Uniaxial stress of Ta3Nb2VN6 (P-6) as a function of strain along [0001] under uniaxial stress

The question addressed here is at which strain along [0001] under uniaxial stress the uniaxial stress of Ta3Nb2VN6 (P-6) comes to 2.405 GPa within 0.500 GPa. Calculations with PET-OMAD-S in UPET provide the answer. Runs can be carried out at -1, -0.5, +0.5 and +1 %, and at no other setting.

A first calculation at −1 % yields −5.615 GPa.

It is known that more stretching needs more tensile stress. As the result so far is too low, the search moves to +0.5 %, where the value is 2.606 GPa.

The target of 2.405 GPa is thereby met within the tolerance, and the search ends after two runs.